This section searches 14 crystals that contain nickel for a volume per atom of 6.26 Å³, within 0.30 Å³. Each candidate is calculated in turn with AM05 in SIESTA.

The candidates and their known mean atomic mass are listed below.

| candidate | structure | mean atomic mass (u) |
|---|---|---|
| NbAl2Ni4Mo | P4/mmm | 60 |
| Ti2Ni | antifluorite | 51 |
| Al6Ni3PtRh2 | Pmm2 | 62 |
| Fe4Co3Ni | P4/mmm | 57 |
| Ni2CuSn | Heusler | 75 |
| NiRu2 | P-3m1 | 87 |
| CaCoNiSb2 | I-4m2 | 80 |
| Ni3Si | Cu3Au type | 51 |
| AlNi | P4/mmm | 43 |
| GaNi3N | Pm-3m | 52 |
| FeNi2 | cubic Laves | 58 |
| NiH | rock salt | 30 |
| GeNi2O4 | I-42m | 36 |
| NiO | R-3m | 37 |

Among crystals that contain nickel, a higher mean atomic mass mostly goes with a larger volume per atom. The search uses this to pick candidates. A first calculation for Al6Ni3PtRh2 yields a volume per atom of 12.69 Å³. The result is too high. So the search turns to a lower mean atomic mass. The choice is NiH, at 30 u. Its result is 6.16 Å³. The result matches the target of 6.26 Å³ within the tolerance. The search ends with this crystal.